At which strain along [1-100] under uniaxial stress does the volume per atom of NbSiC2 (P3m1) come to 12.307 Å³, within 0.005 Å³? The question was answered with CHGNet 0.3.0 calculations carried out in the chgnet package. Runs are available at -1.5, -0.75, 0, +0.75 and +1.5 % and at no other settings, which means the setting in question can only be one of these.

At 0 %, the first value obtained is 12.279 Å³.

It is known that stretching a crystal usually gives it more volume. With the current value too low, this pointed the search toward +0.75 %, and the run there gave 12.305 Å³. The result is within the tolerance of the target, which concludes the search.